The question is which of 10 films that contain arsenic has an electron affinity of 4.32 eV, to within 0.03 eV. We answer it with PBE+D3(BJ) calculations in GPAW 26.7.0, one candidate at a time. A relaxation with PBE provides the crystal structures used here.

The table below lists the band gap of each candidate from earlier calculations.

| candidate | crystal structure | film | band gap (eV) |
|---|---|---|---|
| Cd2AsCl(11-20) | P3m1 | 9.0 Å | 0.79 |
| BAsO4(100) | I-4 | 6.9 Å | 3.34 |
| Ga2AsN(11-20) | P3m1 | 3.6 Å | 2.08 |
| AlGaAsN(11-20) | P3m1 | 7.2 Å | 0.50 |
| Ga3SbAsP(010) | Cm | 6.2 Å | 0.30 |
| In3SbAsP(11-20) | P3m1 | 8.9 Å | 0.82 |
| Cd2Si2SbAs3(11-20) | – | 8 Å, Sb at the surface | 0.26 |
| CdSiAs2(11-20) | – | 8 Å, As at the surface | 0.35 |
| Al4SbAsP2(010) | Cm | 10.1 Å | 0.70 |
| B2AsN(010) | C2/m | 6.6 Å | 0.30 |

The choice follows a trend from earlier results for films that contain arsenic: those with a larger band gap mostly show a smaller electron affinity. A first calculation for BAsO4(100) gives 3.70 eV. To bring the value up, we select Ga2AsN(11-20), whose band gap of 2.08 eV is smaller, and obtain 3.08 eV. Here Ga2AsN(11-20) breaks the expected trend, ending further from the target, and band gap therefore cannot decide alone. The search continues. Being below the target, this points to a crystal with a smaller band gap, and Cd2Si2SbAs3(11-20), at 0.26 eV, yields 4.42 eV. A linear estimate from the last two points suggests a band gap near 0.40 eV. The closest remaining candidate is CdSiAs2(11-20), at 0.35 eV, giving 4.52 eV. For CdSiAs2(11-20), the value departs from the target instead of approaching it, so band gap only partly guides the choice. We proceed with further candidates. Since the result is too high, the next candidate has a larger band gap. For Cd2AsCl(11-20) (0.79 eV), we obtain 4.33 eV. With this result, the search finds the crystal that matches the target of 4.32 eV.